### Search over biaxial strain in the (010) plane for a target band gap in InSe (C2/m)

The search described below seeks the biaxial strain in the (010) plane at which InSe (C2/m) has a band gap of 0.787 eV, within 0.006 eV, with every run done with r2SCAN+rVV10 in VASP. Each structure entered these calculations after a prior relaxation with PBE+D3(BJ). Runs are available at 0, +0.75, +1.5 and +2.25 % and at no other settings, which means the setting in question can only be one of these.

A first calculation at 0 % yields 0.861 eV. The first run sat at one end of the available settings, and its value came out too high. That left settings on one side only, so the search moved to +1.5 %, which gave 0.784 eV. Since the value is within the tolerance, the search ends at this run, having used two runs in total.